Matching a required shear modulus within crystals that contain boron

Target: shear modulus of 118.6 GPa (tolerance 5.0 GPa). Candidates: 13 crystals that contain boron. Method: PET-OMat-S, UPET, one candidate per run.

Earlier calculations give the following mean nearest-neighbour distance for each candidate.

```
candidate    structure  mean nearest-neighbour distance (Å)
B5Sb3As2          Imm2                                2.154
FeNi2B3           C2/m                                1.957
MnCoB4            Pmm2                                1.871
Al2GaB3As6          Cm                                2.199
ScGaB2N4         P-42m                                1.745
MnIrB4            Pmm2                                1.893
FeCoB             Amm2                                2.107
GaB2Sb2As         Imm2                                2.229
B2Te5             I4/m                                2.404
HfTiB2          Pmn2_1                                2.127
MnFeB2          Pmn2_1                                1.977
In2B3Sb3As2         Cm                                2.311
Sc6TlSnB2        Fm-3m                                2.529
```

Trend used for selection, valid for crystals that contain boron: a larger mean nearest-neighbour distance usually goes with a lower shear modulus, according to earlier results.

1. Al2GaB3As6 is calculated first. Result: 60.9 GPa.
2. Below target. A candidate with a smaller mean nearest-neighbour distance is taken: FeNi2B3, mean nearest-neighbour distance = 1.957 Å, giving 121.4 GPa.

This crystal fits the search, which ends after two runs.